The question addressed here is which of 14 crystals of three elements has a mean nearest-neighbour distance of 2.4565 Å, within 0.0300 Å. The mean nearest-neighbour distance is calculated for one candidate at a time with PET-OMAD-S in UPET 0.3.1.

The table below gives the mean atomic mass, known in advance, for every candidate.

```
candidate  structure  mean atomic mass (u)
Ge5Sn2S7        C2/m                    59
SrCaO4          I422                    32
RbCu4S3       P4/mmm                    54
Sc2PbS4         Pnma                    61
Si6Ge7Sn          C2                    57
Ti3Al4Pt          Pm                    56
SrTiO3           R3m                    37
VCoSi           Pnma                    46
Ca2ZnAs2      I4/mmm                    59
NaMoO2          R-3m                    38
TiWO5         Pmn2_1                    45
LiCu2Si      Heusler                    41
Cd3Ni3Au2       Pmmm                   113
MoAsP         Cmc2_1                    67
```

For crystals of three elements, the mean atomic mass and the mean nearest-neighbour distance have been found to rise together in most cases, which informs the selection of the next candidate. The first calculation concerns NaMoO2 and yields a mean nearest-neighbour distance of 2.1621 Å. This result is too low, so a crystal with a higher mean atomic mass is taken next: Ge5Sn2S7, whose mean atomic mass is 59 u. It gives 2.6144 Å. The last two results, taken along a straight line, suggest a mean atomic mass near 52 u. Among those not yet calculated, RbCu4S3 comes closest at 54 u. Its result is 2.4330 Å. The result matches the target of 2.4565 Å, so this crystal is the one sought, found after three runs.